At which biaxial strain in the (001) plane does the volume per atom of TaNbAsP (Imm2) come to 16.836 Å³, within 0.020 Å³? To answer this, PBE calculations are run in CP2K at several settings. No run can be made at settings other than -3, -2, -1 and 0 %.

The search starts at -2 %, where the result is 16.503 Å³.

So far the value is too low. It is known that stretching a crystal usually gives it more volume, and this points to 0 % as the next setting. The run there returns 16.838 Å³. This result is within the tolerance, so the search ends here.